This search looks for the strain along [11-20] under uniaxial stress at which the Drude plasma energy of NbB2 (P6/mmm) equals 8.70 eV, to within 0.02 eV. All runs are done with PBEsol in the unnamed plane-wave code. The search is limited to the settings -2, -1, 0, +1 and +2 %, since runs are possible there and nowhere else.

The first run, at 0 %, gives 8.50 eV. The value is too low. With only one run the direction is unknown, so the next run is at +1 %. It gives 8.41 eV. Drawing a straight line through the last two results puts the target near -2.2 %. The next run is at -2 %, the nearest setting available, and gives 8.70 eV. This is within the tolerance, and the search ends after three runs.